Searching crystals of space group Cm for a target effective electron mass

Out of 10 crystals of space group Cm, we want one whose effective electron mass comes to 0.212 mₑ, with a tolerance of 0.010 mₑ. The effective electron mass is computed with r2SCAN in VASP, one candidate after another. Structure relaxation was done beforehand, using rev-vdW-DF2. Here are the band gaps of the candidates, all from earlier calculations.

| candidate | band gap (eV) |
|---|---|
| MgGeO2 | 1.643 |
| GaBiTeSe2 | 0.511 |
| Ge7SnSe8 | 0.855 |
| Sn8Se3S5 | 0.862 |
| Zn7GeO8 | 0.587 |
| SnPbO2 | 1.640 |
| Mg2GeSnO4 | 1.490 |
| Sn8Se5S3 | 0.839 |
| GePb7O8 | 1.354 |
| AlGaBN3 | 2.713 |

We can use a trend from earlier results here. For crystals of space group Cm, those with a larger band gap mostly also have a larger effective electron mass.

The search begins with Zn7GeO8. Its effective electron mass is 0.183 mₑ.

To bring the result up, we choose Sn8Se5S3, whose band gap of 0.839 eV is larger. Its result is 0.209 mₑ.

This is the crystal we were looking for, so the search stops here.